### Mean nearest-neighbour distance of Li2Se (antifluorite) as a function of thickness of a film with (110) faces

At what thickness of a film with (110) faces is the mean nearest-neighbour distance of Li2Se (antifluorite) equal to 2.523 Å, within 0.003 Å? r2SCAN calculations in VASP 6.6.1 give the answer. The available settings are 4.3, 8.5, 12.8 and 17 Å, and no others can be run.

A run at 12.8 Å yields 2.543 Å. The value is above the target. With one run the direction is unknown, so a second run follows at 17 Å. It gives 2.556 Å.

Moving the other way, to 8.5 Å, gives 2.523 Å, after the last step led away from the target. This is within the tolerance of the target, so the search ends.

The table gives every run from this text in the order it was made.

| thickness (Å) | mean nearest-neighbour distance (Å) |
|---|---|
| 12.8 | 2.543 |
| 17 | 2.556 |
| 8.5 | 2.523 |